## Finding a wanted minimum direct gap among crystals that contain caesium

The aim is to find which of 15 crystals that contain caesium has a minimum direct gap of 3.723 eV, within 0.200 eV. The minimum direct gap is calculated with HSE06@PBE in GPAW, one candidate at a time. Structural relaxation was done separately, with PBEsol, before the properties were calculated. Each candidate's mean atomic mass is known beforehand and appears in the following table.

| candidate | structure | mean atomic mass (u) |
|---|---|---|
| Cs2HgSe2 | Pbam | 125 |
| Cs2S | Pnma | 99 |
| Cs2TlBiCl6 | Fm-3m | 89 |
| CsHgAs3O6 | R3 | 59 |
| CsRbH2 | R-3m | 55 |
| CsRbH2 | P4/mmm | 55 |
| Cs3Bi2Br9 | P-3m1 | 110 |
| CsNaPb2Br6 | P4/mmm | 105 |
| CsHSO4 | P2_1/c | 33 |
| Cs5NaSe3 | P-62m | 103 |
| CsInCl4 | P4_2/nmc | 65 |
| Cs2Sn2Br3Cl3 | P-4m2 | 85 |
| CsPbF3 | cubic perovskite | 79 |
| CsClO3 | R3m | 43 |
| CsRbPb2Cl6 | P4/mmm | 85 |

In earlier results for crystals that contain caesium, those with a higher mean atomic mass mostly had a smaller minimum direct gap. The search relies on this trend when choosing candidates. For the first candidate, Cs5NaSe3, the calculated minimum direct gap is 2.067 eV. The result lies below the target, so the search turns to CsPbF3, whose mean atomic mass of 79 u is lower. Its calculated value is 3.664 eV. This crystal meets the target of 3.723 eV within the tolerance, and the search ends after two runs.